For CdP2 (Pna2_1), we looked for the biaxial strain in the (001) plane at which the mean nearest-neighbour distance was 2.3093 Å, give or take 0.0020 Å. We ran HSE06 in the unnamed plane-wave code at one setting after another. We restricted ourselves to -2.4, -1.2, 0, +1.2 and +2.4 %, because no calculations could be carried out at any other setting.

The first run, at 0 %, gave 2.3005 Å. At this point the value was too low. We knew that stretching a crystal usually moves its atoms apart, so we chose +2.4 % as the next setting, on the side that this pointed to. It gave 2.3212 Å. A linear estimate from the last two runs put the target near +1.0 %. We used +1.2 %, the closest setting we could take, and obtained 2.3106 Å. This was within the tolerance, so the search stopped here.

The runs described so far are gathered in the following table, in the order in which they were done.

| strain (%) | mean nearest-neighbour distance (Å) |
|---|---|
| 0 | 2.3005 |
| 2.4 | 2.3212 |
| 1.2 | 2.3106 |